The aim here is to find the pressure at which the Fermi velocity of TiIr3 (Cu3Au type) equals 6.264 ×10⁵ m/s to within 0.008 ×10⁵ m/s. The calculations use HISS as implemented in the unnamed code. Calculations are available only at 0, 2, 4, 6 and 8 GPa.

At 0 GPa, the starting point, the value is 6.207 ×10⁵ m/s. A value that is too low at the extreme setting of the range leaves only one direction open. The search continued with 2 GPa and obtained 6.246 ×10⁵ m/s. The direction was right, but the step fell short, so the search proceeds to 4 GPa. The result is 6.284 ×10⁵ m/s. Between 2 GPa and 4 GPa no further setting is available, and neither of their results lies within the tolerance of the target value. The target, 6.264 ×10⁵ m/s, would be reached at about 2.9 GPa on a straight line between them. The closest result is that of 2 GPa, 6.246 ×10⁵ m/s.